Calculations with r2SCAN in the unnamed code tell us at which biaxial strain in the (001) plane the minimum direct gap of BaZr2SnO6 (Pmm2) equals 3.30 eV within 0.01 eV. The available runs use -1, -0.5, 0, +0.5 and +1 %, and nothing lies in between.

The search begins at -1 %, which gives 3.35 eV. The search starts at the end of the available range, but the value there is too high. As a result, every remaining candidate lies on one side, and -0.5 % comes next. It yields 3.33 eV. The value moves toward the target without reaching it. A run further on, at 0 %, returns 3.30 eV. This lies within the tolerance, so the search stops after three runs.